### Matching a wanted minimum direct gap within a set of crystals of space group R3m

The question is which of 8 crystals of space group R3m has a minimum direct gap of 1.09 eV, within 0.08 eV. We calculate the minimum direct gap one candidate at a time, with LAK in VASP. For the structures themselves we relied on a previous relaxation with HSE06. We already know the mean atomic mass of all candidates, as follows.

\begin{tabular}{lr}
\hline
candidate & mean atomic mass (u) \\
\hline
Al4HgAs4Se & 69 \\
ZnAl4As4Se & 55 \\
MgHg2PbTe4 & 143 \\
SnPb4TeSe4 & 139 \\
Cd4HgTe4Se & 124 \\
AlCdAsSe & 73 \\
ZnAlAsSe & 62 \\
AlBN2 & 16 \\
\hline
\end{tabular}

We are guided by earlier results for crystals of space group R3m, in which those with a higher mean atomic mass mostly show a smaller minimum direct gap.

We start with ZnAlAsSe, which gives 2.46 eV.

Since the value is too high, we pick a candidate with a higher mean atomic mass. That is Cd4HgTe4Se, at 124 u, which yields 0.49 eV.

That is too low, so we turn to a crystal with a lower mean atomic mass: AlCdAsSe, whose mean atomic mass is 73 u. It gives 2.04 eV.

The search closes here without finding the crystal. From what we have computed, and from the rule that steered us, its mean atomic mass ought to lie between 73 u and 124 u. There is, however, no remaining candidate in that range. Of everything tried, Cd4HgTe4Se came closest, with 0.49 eV.